Identification of a crystal of prescribed maximum gap near the Fermi level among point defects in crystals that contain scandium

Which of 12 point defects in crystals that contain scandium has a maximum gap near the Fermi level of 1.94 eV, within 0.06 eV? The maximum gap near the Fermi level is calculated with r2SCAN in VASP, one candidate at a time.

Earlier calculations have given the distance to the site's neighbours for every candidate. These values are collected below.

```
candidate	crystal structure	defect	mean distance to neighbours (Å)
ScAlInN3	P-3m1	C-doped, cell of 48 atoms	2.2891
Sc5GaN6	P-3m1	Ti-doped, cell of 48 atoms	2.1666
ScInN2	P3m1	Ge-doped, cell of 36 atoms	1.9018
ScBO3	R-3c	16.7% N	1.4411
YSc2AlN4	Cm	C-doped, cell of 32 atoms	2.2702
ScInO3	R-3	12.5% Sn	2.1524
Sc2AlInN4	I-4m2	Ga-doped, cell of 32 atoms	2.2426
YSc2N3	P2/m	S-doped, cell of 24 atoms	2.4958
Sc2Ni2BiSb	R3m	25% Se	2.6276
Y2ScGaN4	R-3m	25% Ca	2.4725
YSc2In2N5	R3m	16.7% Zr	2.2608
YSc4N5	C2/m	Sn-doped, cell of 30 atoms	2.2703
```

For point defects in crystals that contain scandium, a smaller maximum gap near the Fermi level has mostly been found together with a larger distance to the site's neighbours in earlier results, and candidates are chosen on this basis. Starting with Ti-doped Sc5GaN6, the result is 0.50 eV. The value falls short of the target. Next, ScBO3 with 16.7% N is chosen for its smaller distance to the site's neighbours (1.4411 Å), and 1.98 eV is obtained. This is the crystal that was sought, and the search ends after two runs.